Calculations with PBE in VASP 6.6.1 are run on 14 crystals of space group P4/nmm, one after the other, until one has a density of 4.7 g/cm³ within 0.5 g/cm³.

The table below gives the known mean atomic mass for each candidate.

```
candidate	mean atomic mass (u)
BaNaZrBiO6	55.7
AuPt	196.0
VWN	82.9
CdPtPb	171.6
LiZnN	28.8
NbCr2WN2	68.1
YPt2Si2	107.0
SrTiBePb2	111.8
YFeAsS	62.9
LaNiBN	55.6
NbRuN	69.3
SnPbSe2	121.0
TaW	182.4
PdPtSi	109.9
```

In earlier results for crystals of space group P4/nmm, mean atomic mass and density mostly rise together. We pick candidates with this in mind.

First candidate: AuPt. Result: 19.5 g/cm³. To bring the value down, a crystal with a lower mean atomic mass is chosen. This is LiZnN (28.8 u), which gives 4.5 g/cm³. This crystal is the one that was looked for.